Strain normal to the plane of GaCu6Sn (Pmm2) as a function of biaxial strain in the (001) plane

At which biaxial strain in the (001) plane does the strain normal to the plane of GaCu6Sn (Pmm2) reach 1.93 %, within 0.20 %? Calculations with PET-OMAD-S in UPET answer this. The runs are limited to -1.6, -0.8, +0.8 and +1.6 %.

First run: at +1.6 %, the value is -1.80 %. The value so far is too low. We know that a crystal that is stretched in a plane usually gets thinner across it. This points to -0.8 % as the next setting. It gives 0.98 %.

A straight line through the two latest points suggests -1.62 %. Running at -1.6 %, as close as the settings allow, gives 1.98 %. The result lies within the tolerance. No further runs are needed.